## Which biaxial strain in the (11-20) plane gives TaNbAg2O6 (R3) the effective electron mass we want

For TaNbAg2O6 (R3), I searched for the biaxial strain in the (11-20) plane that gives an effective electron mass of 0.565 mₑ, within 0.003 mₑ. The runs used PBEsol in the unnamed code. Any run would have to use one of 0, +0.8, +1.6 and +2.4 %.

I started at 0 %. That gives 0.670 mₑ. Since the first run already used a setting at the end of the range, there was nowhere to go but back. Its value had been too high. I moved to +0.8 %. That run gives 0.610 mₑ. The linear estimate from the last two runs is about +1.40 %. I used +1.6 %, the closest setting, and got 0.567 mₑ. This one is within the tolerance. The search is finished.